Calculations with r2SCAN in the unnamed code are used to identify which of 15 crystals that contain cobalt has a formation energy of -0.488 eV/atom, to within 0.100 eV/atom. They are done one candidate at a time.

The table below lists the mean nearest-neighbour distance of every candidate, taken from earlier calculations.

```
candidate	structure	mean nearest-neighbour distance (Å)
Hf6CoNi3Si6	Cm	2.44
Co2NiS4	spinel	2.18
LiZrNbCo	Pmm2	2.58
CoPd2RuSi8	R-3m	2.37
TiCo6W	P-6m2	2.44
FeCoRuGe	R-3m	2.50
AlIn2Fe3Co6	Immm	2.47
Al4Co2CuRu	I4/mmm	2.46
Fe2CoGe	F-43m	2.47
ZrTaCo4Si4	Cmmm	2.33
BaCoF6	R-3m	1.97
Co7PtSiGe7	Cm	2.32
ZrCoF6	Fm-3m	2.01
Co2Ni4Pt3	C2/m	2.52
CoMo	CsCl type	2.60
```

Earlier results for crystals that contain cobalt show that those with a larger mean nearest-neighbour distance mostly have a higher formation energy. This guides the choice of the next candidate.

The first candidate is Co7PtSiGe7, and its formation energy comes out as -0.152 eV/atom. Since the value lies above the target, Co2NiS4 follows, with its smaller mean nearest-neighbour distance of 2.18 Å. It yields -0.571 eV/atom. This crystal is therefore the one that was sought, and the search ends here.